# Adjusting strain along [1-100] under uniaxial stress to reach a target volume per atom for Sb2Te3 (R-3m)

Calculations with rVV10 in the unnamed code are used to find the strain along [1-100] under uniaxial stress that gives Sb2Te3 (R-3m) a volume per atom of 34.06 Å³, with a tolerance of 0.02 Å³. Runs are available at -1.6, -0.8, 0, +0.8 and +1.6 % and at no intermediate or further settings.

A first run at 0 % results in 34.14 Å³. Because stretching a crystal usually gives it more volume, a value that is too high indicates which side to search. The next setting was -0.8 %, and the result was 34.05 Å³. Since this is close enough to 34.06 Å³, the search is complete. By interpolation between the runs, the value 34.06 Å³ corresponds to about -0.711 %.